**Selection of a crystal with a target surface energy from films that contain barium**

A surface energy of 0.57 J/m², within 0.02 J/m², is the target of this search among 10 films that contain barium. For each candidate, the surface energy is obtained from a separate SevenNet-0 calculation in SevenNet. Below, each candidate is listed with its mean nearest-neighbour distance from earlier calculations.

| candidate | crystal structure | film | mean nearest-neighbour distance (Å) |
|---|---|---|---|
| BaTaSbO6(11-20) | P312 | 8.1 Å | 2.03 |
| Ba2LuCu3O6(101) | P4/mmm | 7.2 Å | 2.03 |
| Ba2LaNbO6(010) | C2/m | 9.2 Å | 2.19 |
| BaAl4(100) | I4/mmm | 11.4 Å | 2.85 |
| BaTe(110) | rock salt | 14.8 Å | 3.42 |
| Ba6SiGeI4(010) | Fdd2 | 10.7 Å | 3.35 |
| Ba2AgAuBi2(11-20) | P-6m2 | 5.0 Å | 2.94 |
| BaSe(001) | rock salt | 10.0 Å | 3.30 |
| BaNi2As2(100) | I4/mmm | 8.2 Å | 2.51 |
| BaSrZr2O6(100) | I-42m | 5.8 Å | 2.13 |

In earlier results for films that contain barium, the surface energy is mostly lower when the mean nearest-neighbour distance is larger. The selection of candidates is based on this. The calculation of BaSrZr2O6(100) is carried out first and gives 0.82 J/m². This result is above the target, so a crystal with a larger mean nearest-neighbour distance is taken next: BaNi2As2(100), whose mean nearest-neighbour distance is 2.51 Å. It gives 0.57 J/m². With this result inside the tolerance, the crystal is identified as the one sought, after two runs.